Exercise: search 13 crystals of space group R3c for a band gap of 0.97 eV. The tolerance is 0.10 eV. We calculate one candidate at a time with PBE in VASP. Earlier calculations give the formation energy of each candidate. The table below lists these values.

```
candidate,formation energy (eV/atom)
LaBiO3,-2.3225
MgZrO3,-3.1348
Ag3AsS3,-0.1053
GaInSe3,-0.4187
ScCrO3,-2.7340
YGaO3,-2.6717
AlGaO3,-2.4103
GaInTe3,-0.1613
ScGaO3,-2.6401
KHgBr3,-1.0244
FeSbO3,-1.2383
Zr3CN,-1.0630
NaNbO3,-2.5480
```

Among crystals of space group R3c, a higher formation energy mostly goes with a smaller band gap. This is known from earlier results. It helps us choose the next candidate.

Step 1: calculate KHgBr3. The result is 0.41 eV. Too low. Next comes FeSbO3, with a lower formation energy of -1.2383 eV/atom. It yields 0.96 eV. The tolerance is met. We have found the crystal after two runs.